**Tuning the volume per atom of MnAu (CsCl type) through the biaxial strain in the (111) plane**

Using SevenNet-l3i5 in SevenNet, we look for the biaxial strain in the (111) plane that brings the volume per atom of MnAu (CsCl type) to 16.60 Å³, within 0.05 Å³. Now, runs can be done at -3, -1.5, 0, +1.5 and +3 %, but not at any other setting.

First we try 0 %. That gives 16.82 Å³.
The value so far is too high, and since stretching a crystal usually gives it more volume, the next setting to try is -3 %, which gives 16.41 Å³.
From the last two runs, a straight line suggests about -1.6 %. So -1.5 % is next, being the nearest we have, and it comes out at 16.61 Å³.
That result is within the tolerance, and the search ends.